Which of 11 films that contain tungsten has a surface energy of 1.8 J/m², within 0.1 J/m²? We calculate the surface energy one candidate at a time with PET-OMAD-S in UPET 0.3.1.

Earlier calculations provide the mean nearest-neighbour distance for every candidate, as summarised below.

| candidate | crystal structure | film | mean nearest-neighbour distance (Å) |
|---|---|---|---|
| HfWN2(11-20) | P-6m2 | 5.5 Å | 2.11 |
| Ru3W(0001) | P6_3/mmc | 6.5 Å | 2.60 |
| W3Mo2(010) | Fmmm | 6.7 Å | 2.67 |
| CaWO4(101) | I4_1/a | 4.7 Å | 1.86 |
| W3Si4Ge2(010) | Fmm2 | 13.9 Å | 2.56 |
| Pt3W(100) | I4/mmm | 3.9 Å | 2.60 |
| WMo3Si8(010) | Immm | 11.8 Å | 2.55 |
| W2Si3Ge(010) | Cmmm | 4.0 Å | 2.56 |
| TiRh2W(110) | P4/mmm | 3.9 Å | 2.54 |
| W2Mo(10-10) | CdI2 type | 11.6 Å | 2.62 |
| VWSi2Ge2(110) | P4/mmm | 4.6 Å | 2.50 |

For films that contain tungsten, earlier results indicate that the surface energy is mostly higher where the mean nearest-neighbour distance is larger, and the search made use of this.

The first calculation, for WMo3Si8(010), yields 2.4 J/m². With the result too high, the search moves to VWSi2Ge2(110), whose mean nearest-neighbour distance of 2.50 Å is smaller, and obtains 1.8 J/m². This is the crystal that was sought, and the search ends here.